### The biaxial strain in the (0001) plane at which GaInN2 (R-3m) reaches a given density

At what biaxial strain in the (0001) plane does the density of GaInN2 (R-3m) come to 8.29 g/cm³, within 0.02 g/cm³? This is answered by calculations with PBEsol, carried out in Quantum ESPRESSO. Within this data set, results can only be looked up at -3, -2, -1 and 0 %.

The first run, at 0 %, gives 8.03 g/cm³. The value so far is too low. Since stretching a crystal usually lowers its density, the next run uses -1 %, which gives 8.16 g/cm³. From a straight line through the last two points, the target lies at about -2.0 %. The run at -2 %, which is closest to that, gives 8.28 g/cm³. Since this falls within the tolerance, the search is complete.